**Finding the strain along [010] under uniaxial stress that gives ZrSe3 (P2_1/m) a target minimum direct gap**

At which strain along [010] under uniaxial stress does the minimum direct gap of ZrSe3 (P2_1/m) reach 0.80 eV, within 0.01 eV? This is answered here by calculations with r2SCAN+rVV10 in VASP. These calculations start from structures that had already been relaxed with r2SCAN+D3(BJ). For reference, the available settings are -1, 0, +1 and +2 %, and no others.

The search starts at 0 %, with a result of 0.89 eV. That lies too high. To see how the value responds, a second run follows at +1 %, giving 0.97 eV. From the last two runs, a linear estimate gives roughly -1.1 %. The next run is at -1 %, the nearest available setting, with a result of 0.80 eV. This meets the target: at -1 %, the value is 0.80 eV, after three runs in all.